Tuning the minimum direct gap of Ba2ZrPbO6 (P4/mmm) by biaxial strain in the (110) plane

At which biaxial strain in the (110) plane does the minimum direct gap of Ba2ZrPbO6 (P4/mmm) reach 1.55 eV, within 0.01 eV? This is answered here by calculations with PBE in GPAW. For reference, the available settings are -1, -0.5, 0, +0.5 and +1 %, and no others.

A first run is made at 0 %. The result is 1.64 eV. Since the result is too high and the direction is not yet known, the next run is at -1 %. It yields 1.73 eV. A linear estimate from the last two runs puts the target near +1.00 %. The closest setting that can be used is +1 %, and it gives 1.53 eV. The target lies between the results at 0 % and +1 %, so the next run is at +0.5 %, between the two. It gives 1.59 eV. The search stops here with no setting found. The target of 1.55 eV falls between the results for the neighbouring settings +0.5 % and +1 %, but both miss the tolerance. The closest result is 1.53 eV, for +1 %. Between them, a straight line reaches the target at about +0.83 %.

For reference, the runs above are collected below in the order they were made.

| strain (%) | minimum direct gap (eV) |
|---|---|
| 0 | 1.64 |
| -1 | 1.73 |
| 1 | 1.53 |
| 0.5 | 1.59 |